## Finding the biaxial strain in the (001) plane that gives MgZn2O3 (Cmc2_1) a target in-plane stress

At which biaxial strain in the (001) plane does the in-plane stress of MgZn2O3 (Cmc2_1) reach 4.231 GPa, within 0.500 GPa? Calculations with PET-MAD-S 1.6 in UPET 0.3.1 answer this. The available settings are -3, -1.5, +1.5 and +3 %, and no other values can be run.

A first run is made at -3 %, and it gives -7.037 GPa.

It is known that more stretching needs more tensile stress. Since the value so far is too low, this points the search toward -1.5 %, and that setting gives -3.349 GPa.

A straight line through the last two runs reaches the target at about +1.6 %. The nearest available setting is +1.5 %, which gives 2.921 GPa.

The result improved without reaching the target. Continuing in the same direction to +3 % yields 5.214 GPa.

The settings +1.5 % and +3 % are neighbours, and the target of 4.231 GPa lies between their results, but neither result is within the tolerance. The closer of the two is +3 %, with 5.214 GPa. A straight line between the two results reaches the target at about +2.4 %.

The table below lists every run described above, in the order in which it was made.

| strain (%) | in-plane stress (GPa) |
|---|---|
| -3 | -7.037 |
| -1.5 | -3.349 |
| 1.5 | 2.921 |
| 3 | 5.214 |